Ga3In2As5 (C2): finding the strain along [100] under uniaxial stress that gives the wanted mean nearest-neighbour distance

At what strain along [100] under uniaxial stress does the mean nearest-neighbour distance of Ga3In2As5 (C2) reach 2.528 Å, within 0.001 Å? We answer this with PBE+D3 calculations in SIESTA 5.4.2. The calculations can be done at -3.6, -2.4, -1.2 and 0 %. No other settings are available.

At -2.4 %, the first run gives 2.519 Å. With the value too low, we look to what we know: stretching a crystal usually moves its atoms apart. This points to -1.2 %, which gives 2.524 Å. Using a straight line through the last two runs, we expect the target near -0.2 %. The closest setting is 0 %, and it gives 2.528 Å. That falls within the tolerance. We are done after three runs.